This entry records a search for the biaxial strain in the (010) plane at which TiWAs2 (Imm2) has a volume per atom of 16.14 Å³, to within 0.02 Å³. All runs use PBEsol in VASP. The accessible settings are limited to -1, -0.5, 0, +0.5 and +1 %, and the answer is therefore confined to these values.

The series began at 0 %, with a result of 16.08 Å³. Since the value so far is too low and stretching a crystal usually gives it more volume, the search continued with +1 %. This run gave 16.24 Å³. According to a linear estimate based on the last two runs, the target lies at about +0.38 %. The nearest possible setting is +0.5 %, and it gave 16.15 Å³. This result falls within the accepted tolerance around the target of 16.14 Å³. No further setting was tested.